Finding the strain along [001] under uniaxial stress at which NaMnO2 (C2/m) reaches a chosen volume per atom

Calculations with PET-OMat-S in UPET 0.3.1 are used to find out which strain along [001] under uniaxial stress brings the volume per atom of NaMnO2 (C2/m) to 11.339 Å³, to within 0.005 Å³. Only a fixed set of settings is available for the runs, namely -0.5, 0, +0.5 and +1 %.

A first run is made at +0.5 %, and it gives 11.373 Å³. The current result is too high. From physics it is known that stretching a crystal usually gives it more volume. Following this, the next run used -0.5 % and gave 11.304 Å³. A straight line through the last two runs reaches the target at about +0.01 %. The nearest setting available is 0 %, which gives 11.339 Å³. Since this lies within the tolerance, no further runs are needed.